Band gap of Si3GeO8 (Immm) as a function of biaxial strain in the (001) plane

This search seeks the biaxial strain in the (001) plane at which the band gap of Si3GeO8 (Immm) equals 3.633 eV within 0.030 eV, computed with LDA in Quantum ESPRESSO 7.5. Geometries come from an earlier relaxation with PBEsol. The accessible settings are restricted to -1.5, -0.75, 0, +0.75 and +1.5 %.

The run at 0 % returns 3.784 eV. Too high, but the trend is not yet known. A second run at +1.5 % yields 3.486 eV. The linear estimate is about +0.76 %. Its nearest available setting, +0.75 %, returns 3.638 eV. This is within tolerance, and the search ends.